Which of 10 crystals of space group R3m has an effective hole mass of 2.10 mₑ, within 0.03 mₑ? The effective hole mass is calculated with PBE in SIESTA, one candidate at a time. The structures used here come from a prior relaxation with LDA. Each candidate has a band gap from earlier calculations. These are listed below.

| candidate | band gap (eV) |
|---|---|
| ZrSnPb2O6 | 3.01 |
| ScInCdO4 | 1.42 |
| HgPbS2 | 1.00 |
| Si4SnC5 | 0.33 |
| MgPbS2 | 1.19 |
| ZrHfNi2Sn2 | 0.52 |
| AlGa4As3P2 | 1.20 |
| AlIn4As2P3 | 0.76 |
| ZnPbS2 | 0.58 |
| PbSnS2 | 0.74 |

Previous results on crystals of space group R3m indicate that the effective hole mass is mostly larger when the band gap is larger. This trend directs the search.

1. The calculation for PbSnS2 comes first and yields 0.60 mₑ.
2. The value is too low. The candidate ScInCdO4 has a larger band gap, 1.42 eV, and its result is 2.08 mₑ.

The search ends with this crystal.